Adjusting strain along [111] under uniaxial stress to reach a specified maximum zone-centre phonon frequency without LO shift in InP (zinc blende)

The aim is to find the strain along [111] under uniaxial stress at which InP (zinc blende) has a maximum zone-centre phonon frequency without LO shift of 294.6 cm⁻¹, within 0.4 cm⁻¹. Each run is a PET-MAD-S 1.6+D3(BJ) calculation in UPET 0.3.1. Only the settings -2, -1, 0, +1 and +2 % are available for runs.

The search begins at 0 %, which gives 297.3 cm⁻¹. This is above the target. One run does not show which way to go, so a second run is made at -1 %. It gives 300.0 cm⁻¹.

The last two results, joined by a straight line, reach the target at about +1.0 %. At +1 %, the nearest available setting, the result is 296.3 cm⁻¹. A linear estimate from the last two runs puts the target near +1.9 %. The next run is at +2 %, the closest setting available, and gives 294.9 cm⁻¹. This is within the tolerance, and the search ends after four runs.